### Determination of the biaxial strain in the (010) plane at which Ti4Mo4C5 (Cm) attains a prescribed volume per atom

At which biaxial strain in the (010) plane does the volume per atom of Ti4Mo4C5 (Cm) come to 11.957 Å³, within 0.020 Å³? Calculations with PBE, carried out in the unnamed code, are used to answer this. The settings for which runs can be made are limited to -1, 0, +1 and +2 %. Values between or beyond these cannot be calculated.

The search begins at 0 %, where the result is 12.105 Å³. With the value too high, the choice of the next setting follows from physics: stretching a crystal usually gives it more volume. The run at -1 % gives 11.946 Å³. The target is thus met within the tolerance, and the search concludes after two runs. If interpolated between the runs, the setting for exactly 11.957 Å³ is about -0.93 %.